We wish to determine the biaxial strain in the (110) plane for which WO2 (rutile) has a volume per atom of 10.72 Å³, allowing a tolerance of 0.03 Å³. Each trial is a calculation with PBEsol, carried out in the unnamed code. The search is restricted to the settings at which runs can be performed, namely -3, -2, -1 and 0 %.

At 0 %, the initial run gives 10.93 Å³. Because stretching a crystal usually gives it more volume, a result that is too high tells us on which side of the current setting to look. The next run uses -2 % and yields 10.55 Å³.

A linear estimate from the last two results places the target near -1.1 %. We therefore run at -1 %, the nearest setting available, and obtain 10.74 Å³. This value is close enough to 10.72 Å³, and the search is complete after three runs.